Our candidates are 12 crystals of space group Pm that contain nitrogen. The goal is a band gap of 1.089 eV, within 0.100 eV. Each calculation uses PBEsol in SIESTA and covers one crystal. The crystal structures were relaxed beforehand with a different method, r2SCAN. Here is the mean atomic mass of each candidate. These values are already known.

| candidate | mean atomic mass (u) |
|---|---|
| ScIn3N4 | 55.68 |
| Si5GeN8 | 23.22 |
| Sc3AlN4 | 27.23 |
| Si3GeSn2N8 | 36.17 |
| YScIn2N4 | 52.44 |
| La2Y2N3F3 | 55.46 |
| La2C2BrN4Cl | 47.32 |
| Al4Ga2In2As5N3 | 55.85 |
| In3P2N | 70.07 |
| In3BN4 | 51.41 |
| Si3Ge2PbN8 | 39.20 |
| Ta2NbCN2 | 82.47 |

Earlier results for crystals of space group Pm that contain nitrogen link the two properties the opposite way: a higher mean atomic mass mostly comes with a smaller band gap. This holds for crystals of space group Pm that contain nitrogen, and we use it to guide the choice.

1. First up is Si5GeN8, with a band gap of 3.917 eV.
2. This is too high, so we go to a crystal with a higher mean atomic mass. That is ScIn3N4, with 55.68 u. Its result is 0.761 eV.
3. From the last two results, a straight line points to a mean atomic mass of roughly 52.31 u. We take YScIn2N4, with 52.44 u, as the closest. It gives 1.130 eV.

The search is over after three runs: this crystal is the one we were looking for.